### Ni2SiGe (P2_1/m): finding the share of Ni replaced by Pt that gives the wanted mean nearest-neighbour distance

We want the share of Ni replaced by Pt that brings the mean nearest-neighbour distance of Ni2SiGe (P2_1/m) to 2.3500 Å, give or take 0.0070 Å. Calculations with PET-OMat-S, run in UPET, are used to find it. For reference, the available settings are 0, 25, 50, 75 and 100 %, and no others.

We begin at 75 %, which gives 2.4117 Å. Too high so far. A second run at 50 % is needed to see which way to move. Result: 2.4011 Å.

Right direction, too short a step. Moving on to 0 % gives 2.3171 Å. The last two runs, joined by a straight line, point to roughly 20 %. Running at 25 %, the nearest available, gives 2.3468 Å. This meets the target of 2.3500 Å to within the tolerance, and the search ends.